# Finding the biaxial strain in its plane at which SnSe (single layer) reaches a given minimum direct gap

For SnSe (single layer), the minimum direct gap depends on the biaxial strain in its plane. Using PBE in GPAW, we search for the biaxial strain in its plane that gives 1.14 eV, within 0.02 eV. Consider only 0, +1.2, +2.4 and +4.8 %, since runs at any other setting are not possible here.

Start with 0 %. The result is 0.95 eV. The first value is too low, and it was obtained at an end of the range. Only one direction is left. Setting +2.4 % gives 1.14 eV. The value is accepted. In total, two runs were made.